Which of 8 crystals of three elements has a band gap of 1.92 eV within 0.09 eV? Candidates calculated in turn with HSE06@PBE using GPAW. Relaxation was done separately, with r2SCAN. Candidates with their known mean atomic mass:

| candidate | structure | mean atomic mass (u) |
|---|---|---|
| ZnSiAs2 | I-42d | 60.8 |
| NaBiF4 | R-3m | 51.3 |
| ZrGeO4 | P-4m2 | 38.0 |
| MgZn3O4 | P3m1 | 35.6 |
| Ga3InAs4 | I-42m | 78.0 |
| Cd5SeS4 | Imm2 | 76.9 |
| LiSbS3 | R3c | 45.0 |
| GeSnTe2 | Cm | 111.6 |

Among crystals of three elements, those with a higher mean atomic mass have mostly had a smaller band gap in earlier results, so the search uses mean atomic mass as a guide. Start with Cd5SeS4: 1.72 eV. This is too low, so the next candidate has a lower mean atomic mass: ZnSiAs2, with 60.8 u. It gives 1.77 eV. To bring the result up, NaBiF4 is calculated next, with a lower mean atomic mass of 51.3 u. It gives 6.00 eV. Result of the search: none. The target was 1.92 eV, and the results together with the guiding rule narrowed the mean atomic mass of the wanted crystal to the range 51.3 u to 60.8 u. The untried candidates all lie outside it. Of the three runs made, the one for ZnSiAs2 came nearest, with 1.77 eV.